# Screening crystals that contain chlorine by their elastic constant C11

We are looking for a crystal among 9 crystals that contain chlorine whose elastic constant C11 is 35 GPa to within 4 GPa. The elastic constant C11 is calculated for one candidate after another, using AM05 in SIESTA. The table below lists the mean nearest-neighbour distance for each candidate, taken from earlier calculations.

| candidate | structure | mean nearest-neighbour distance (Å) |
|---|---|---|
| CsCl | CsCl type | 3.575 |
| MgZr2As3Cl | P4/mmm | 2.635 |
| KCl | rock salt | 3.182 |
| SnClF | P4/nmm | 2.675 |
| PbClF | P4/nmm | 2.729 |
| CaClF | P4/nmm | 2.553 |
| LiBiCl6 | R-3 | 2.562 |
| NaCaLaCl6 | P312 | 2.762 |
| MgZr2N3Cl | P4/mmm | 2.225 |

For crystals that contain chlorine, earlier results show that the mean nearest-neighbour distance and the elastic constant C11 mostly move in opposite directions, so that a larger mean nearest-neighbour distance goes with a lower elastic constant C11. We used this trend to pick the next candidate.

1. The calculation for CaClF, the first candidate, gives 98 GPa.
2. Since we are above the target, we look for a larger mean nearest-neighbour distance. For NaCaLaCl6 it is 2.762 Å, and the result is 42 GPa.
3. The result is above the target. Following the rule of thumb, we turn to a larger mean nearest-neighbour distance and try KCl (3.182 Å), which gives 37 GPa.

This is the crystal we were looking for, so the search ends here after three runs.